The target is a maximum atomic spin moment of 4.230 μB for Mn2NiSnO6 (R3). A deviation of up to 0.009 μB is acceptable. We change the biaxial strain in the (0001) plane and calculate with HSE03 in VASP 6.6.1. The crystal structures were relaxed before these calculations. This was done with another method, PBE. Keep in mind that only a few settings are available. They are -1.5, 0, +1.5 and +3 %.

At +3 %, the first calculation yields 4.412 μB. The first run sat at one end of the range of settings, and its result came out too high. That leaves settings on one side only. The next run, at 0 %, gives 4.308 μB.

A straight line through the two latest points crosses the target at roughly -2.2 %. So we go to -1.5 %, the nearest setting. This gives 4.226 μB. The result is close enough to the target of 4.230 μB. We can stop the search now.